Tuning the density of ZnCdSeS (P3m1) by varying the strain along [0001] under uniaxial stress

A value of the strain along [0001] under uniaxial stress is looked for at which the density of ZnCdSeS (P3m1) lies within 0.005 g/cm³ of 5.071 g/cm³. The calculations are done in LAMMPS 22 Jul 2025 with Stillinger-Weber. Runs are restricted to a fixed set of settings, namely -3.6, -2.4, -1.2 and 0 %.

The search is started at 0 %, where 5.036 g/cm³ is obtained. A value that is too low has been obtained. As stretching a crystal usually lowers its density, the next run is made at −2.4 %. This run yields 5.099 g/cm³. The next setting is found with a straight line through the last two runs, which meets the target at about −1.3 %. At −1.2 %, the nearest setting available, a value of 5.068 g/cm³ is obtained. This is within the tolerance, so the search is complete.